For SiS2 (I-42d), the share of S replaced by Se giving a mean nearest-neighbour distance of 2.2861 Å within 0.0100 Å is searched for, using PBE as implemented in GPAW. The settings considered here are restricted to 0, 25, 50, 75 and 100 %.

An initial run is made at 75 % and results in 2.2386 Å. The value is too low. To determine which way the setting should be changed, a further run is performed at 50 %, which gives 2.2126 Å. The previous step was in the wrong direction. The next run is therefore made at 100 %, on the opposite side, and gives 2.3131 Å. The results for 75 % and 100 % lie on either side of 2.2861 Å, and no other settings are available between them. Since both miss the tolerance, the search is concluded without success. The closer result, 2.3131 Å, belongs to 100 %, and a linear estimate places the target near 91 %.